The aim was to find which of 12 crystals of four elements had a maximum zone-centre phonon frequency without LO shift of 394.5 cm⁻¹, within 20.0 cm⁻¹. The maximum zone-centre phonon frequency without LO shift was calculated with PET-OMat-S in UPET, one candidate at a time.

Before the search, the mean nearest-neighbour distance of each candidate was known from earlier calculations. The values were these.

| candidate | mean nearest-neighbour distance (Å) |
|---|---|
| Sc4InBAs6 (P3m1) | 2.54 |
| In2NiAgAu (P3m1) | 2.71 |
| AlGaCu2Se4 (I-4) | 2.44 |
| AlIn3Bi2Sb2 (Cm) | 2.82 |
| Nb3MoCN3 (Pmm2) | 2.18 |
| ZnCuSeS (P3m1) | 2.33 |
| MnFe2PdPt2 (P4/mmm) | 2.69 |
| Ga4In4Sb5As3 (Pmm2) | 2.66 |
| Al3Ga2Sb4P (R3m) | 2.59 |
| MgMnTeSe (Pmm2) | 2.62 |
| Y3Sc2GaN6 (P2/m) | 2.26 |
| FePtSiGe (P2_1) | 2.35 |

For crystals of four elements, earlier results showed that the maximum zone-centre phonon frequency without LO shift was mostly lower where the mean nearest-neighbour distance was larger. The search made use of this.

First, MgMnTeSe was calculated, giving 258.1 cm⁻¹. This was too low, so a crystal with a smaller mean nearest-neighbour distance came next: AlGaCu2Se4, with 2.44 Å. It gave 332.6 cm⁻¹. A linear estimate from the last two results placed the target near a mean nearest-neighbour distance of 2.29 Å. The closest remaining candidate was Y3Sc2GaN6, at 2.26 Å, which gave 617.1 cm⁻¹. The linear estimate from the last two results pointed to a mean nearest-neighbour distance of about 2.40 Å, and FePtSiGe, whose mean nearest-neighbour distance was 2.35 Å, came closest of the remaining crystals. It gave 398.0 cm⁻¹. With this result, the crystal that had been sought was found after four runs.